The maximum zone-centre phonon frequency without LO shift was to come to 617.55 cm⁻¹, within 20.00 cm⁻¹, for one of 11 crystals that contain tungsten. The candidates were calculated singly with r2SCAN in the unnamed code.

The table below lists the known mean atomic mass of each candidate.

```
candidate        mean atomic mass (u)
RuW2MoC4 (Pmm2)                 76.59
Nb3W (P4/mmm)                  115.64
TiW (Cmmm)                     115.85
WMoO4 (Cmmm)                    57.30
WC (WC type)                    97.93
BaW2Se6 (C2/m)                 108.76
VWN2 (Imm2)                     65.70
W2Mo (P-3m1)                   154.54
WSi3O8 (Immm)                   33.01
TiW2 (I4/mmm)                  138.52
TiAlW2 (P4/mmm)                110.63
```

The candidates were ordered using earlier results for crystals that contain tungsten: in those, a higher mean atomic mass mostly meant a lower maximum zone-centre phonon frequency without LO shift.

The calculation for VWN2, taken first, gave 654.46 cm⁻¹.

Too high, so the search moved to a higher mean atomic mass, choosing RuW2MoC4 at 76.59 u. It gave 734.46 cm⁻¹.

With RuW2MoC4, the result moved away from the target despite its mean atomic mass. The rule of thumb did not hold here, and the search went on. Since the value exceeded the target, WC, with its higher mean atomic mass of 97.93 u, was taken next, giving 618.92 cm⁻¹.

This one fell within the tolerance and was taken as the result of the search for 617.55 cm⁻¹.